## Finding the thickness of a film with (110) faces that gives TaNiSi (half-Heusler) a chosen surface energy

My aim was to find the thickness of a film with (110) faces for which the surface energy of TaNiSi (half-Heusler) comes to 2.321 J/m² with an accuracy of 0.010 J/m². I did this with PBEsol in VASP 6.6.1. My calculations are limited to the settings 4, 6, 7.9 and 9.9 Å.

My first run, at 9.9 Å, gave 2.055 J/m². Since I had started at one end of the range and the result was too low, I could only move in one direction. I chose 6 Å next, and it gave 2.192 J/m². To go further in the same direction, I ran 4 Å next and obtained 2.325 J/m². Since this lies within the tolerance, I took it as the final result and stopped.

For reference, the table gives each of these runs in the sequence I ran them.

| thickness (Å) | surface energy (J/m²) |
|---|---|
| 9.9 | 2.055 |
| 6 | 2.192 |
| 4 | 2.325 |